# Tuning the volume per atom of Hf3W4Si5 (Cm) by biaxial strain in the (001) plane

At which biaxial strain in the (001) plane does the volume per atom of Hf3W4Si5 (Cm) reach 16.843 Å³, within 0.030 Å³? PBE calculations in SIESTA 5.4.2 are used to find out. Calculations are available only at -1.5, -0.75, 0, +0.75 and +1.5 %.

Starting from +0.75 % gives 16.994 Å³. The current value is too high. It is known that stretching a crystal usually gives it more volume. Accordingly, 0 % comes next and yields 16.841 Å³. With the result this close to 16.843 Å³, within the tolerance, no further runs are needed. The search took two runs.